Screening crystals of four elements for a target formation energy

Which of 11 crystals of four elements has a formation energy of -1.7567 eV/atom, within 0.1000 eV/atom? This was determined by calculating the formation energy of one candidate at a time in VASP 6.6.1 with LDA.

Values of mean atomic mass are known in advance for all candidates and are shown below.

```
candidate	structure	mean atomic mass (u)
MgCdSn2O6	R3	47.01
Sr2HfSnO6	I4/m	56.84
Co2NiIrGe4	Pm	82.41
HfTi2CrN4	P2/m	47.78
ReMoSe3S	P3m1	91.86
Ga2InSb2As	I-4m2	95.45
KAlRu2O6	Imm2	36.42
Fe3Co4Ni4Pt	Pmm2	69.43
MgHfBi2O6	R3	71.67
NaLiZn3Te4	P-43m	81.83
SiSnPbC	P3m1	91.50
```

Previous results on crystals of four elements were used as a guide. For these, a higher mean atomic mass has mostly been accompanied by a higher formation energy.

For ReMoSe3S, taken as the first candidate, -0.5025 eV/atom is obtained. Too high a value is obtained, so the search moves to a lower mean atomic mass. Fe3Co4Ni4Pt, at 69.43 u, gives -0.0395 eV/atom. Against expectation from mean atomic mass, the result for Fe3Co4Ni4Pt is further off. Thus mean atomic mass is not all that counts, and the search proceeds. As the result is above the target, KAlRu2O6 was chosen next for its lower mean atomic mass (36.42 u). This gives -1.7910 eV/atom. For KAlRu2O6, -1.7910 eV/atom is obtained, close enough to -1.7567 eV/atom, so the search ends after three runs.